### Which of the crystals of space group C2/m has the maximum zone-centre phonon frequency without LO shift we want

The question is which of 12 crystals of space group C2/m reaches a maximum zone-centre phonon frequency without LO shift of 601.45 cm⁻¹, give or take 20.00 cm⁻¹. Each candidate gets its own PET-OMat-S+D3(BJ) calculation in UPET 0.3.1.

For each candidate, the volume per atom is already known from earlier calculations, as shown in the table.

```
candidate  volume per atom (Å³)
Al2O3                      9.47
InTe                      30.47
InSe                      25.28
Sc4InN5                   11.51
Sb4Te3Se3                 29.01
NbBiI8                    38.95
CuAsCl4                   22.57
InCuF4                    14.40
BiSbTe2S                  29.92
ScInN2                    11.97
InS                       22.44
Bi4Se5S                   27.81
```

Here's a helpful pattern: among crystals of space group C2/m, the volume per atom and the maximum zone-centre phonon frequency without LO shift tend to move in opposite directions. A larger volume per atom mostly means a lower maximum zone-centre phonon frequency without LO shift.

1. First up is Sb4Te3Se3: 183.71 cm⁻¹.
2. This is too low. A crystal with a smaller volume per atom is next. This is Sc4InN5, with a volume per atom of 11.51 Å³. It gives 597.91 cm⁻¹.

This one meets the target of 601.45 cm⁻¹ within the tolerance, which makes it the crystal we were after.